Among 13 crystals that contain aluminium, one with a Young's modulus of 233 GPa, within 9 GPa, was sought. Candidates were calculated one after another with PBEsol in Quantum ESPRESSO. The formation energy of each candidate was known from earlier calculations and is listed below.

| candidate | structure | formation energy (eV/atom) |
|---|---|---|
| AlGa2SbAs2 | I-4m2 | -0.26 |
| Al2O3 | R-3 | -3.03 |
| Al4SbAs2P | R3m | -0.35 |
| YSc2AlN4 | P2/m | -1.68 |
| AlInO3 | R-3c | -2.31 |
| ScAlPd2 | Heusler | -0.96 |
| Ba2TaAlO6 | P4/mmm | -3.06 |
| MgZnAl2Ga2O8 | Imm2 | -2.45 |
| Al2GaAsN2 | I-4m2 | -0.55 |
| AlGaInP3 | Imm2 | -0.38 |
| AlAgS2 | P3m1 | -0.74 |
| Al4PN3 | P-43m | -1.00 |
| AlInCu2O4 | P-3m1 | -1.55 |

Earlier data on crystals that contain aluminium linked a higher formation energy with a lower Young's modulus in most cases. This relation, limited to crystals that contain aluminium, directed the search.

The first candidate was Al2GaAsN2, with a calculated Young's modulus of 148 GPa. Too low. A lower formation energy was sought, and AlInCu2O4, at -1.55 eV/atom, gave 135 GPa. Against expectation, AlInCu2O4 moved the result away from the target, showing that the formation energy did not account for everything. The search continued. Since the value fell short of the target, MgZnAl2Ga2O8 was chosen for its lower formation energy of -2.45 eV/atom. Its result was 231 GPa. Target met by MgZnAl2Ga2O8: 231 GPa, after three runs.